Calculations with rSCAN in GPAW, one candidate at a time, are used to find which of 10 crystals of space group I-4 has a band gap of 2.1 eV, allowing 0.1 eV. All values refer to crystal structures that were relaxed beforehand with PBEsol.

The mean atomic mass of all candidates is already available and is shown below.

| candidate | mean atomic mass (u) |
|---|---|
| LaScAlBiO6 | 51.58 |
| In2HgTe4 | 134.38 |
| BaSrHfTiO6 | 54.73 |
| Ga2HgTe4 | 121.49 |
| ZnAl2Se4 | 62.18 |
| AlGaCu2Se4 | 67.46 |
| GaInCu2Se4 | 78.44 |
| AlGaCu2Te4 | 91.77 |
| Ga4As2PN | 59.21 |
| Ga2HgS4 | 66.90 |

Past results for crystals of space group I-4 suggest that a higher mean atomic mass mostly comes with a smaller band gap. The search leans on that tendency when picking candidates.

1. To start with, ZnAl2Se4 is calculated and gives 2.9 eV.
2. The value lies above the target. A higher mean atomic mass is needed, and GaInCu2Se4, with 78.44 u, gives 0.3 eV.
3. A straight line through the last two results puts the target at a mean atomic mass of about 67.18 u. Of the crystals left, AlGaCu2Se4 comes closest with 67.46 u, and it gives 1.0 eV.
4. Since the value is below the target, the search moves to a crystal with a lower mean atomic mass, namely Ga2HgS4 (66.90 u), which gives 2.2 eV.

With that, the target of 2.1 eV is met within the tolerance, and the search has found its crystal after four runs.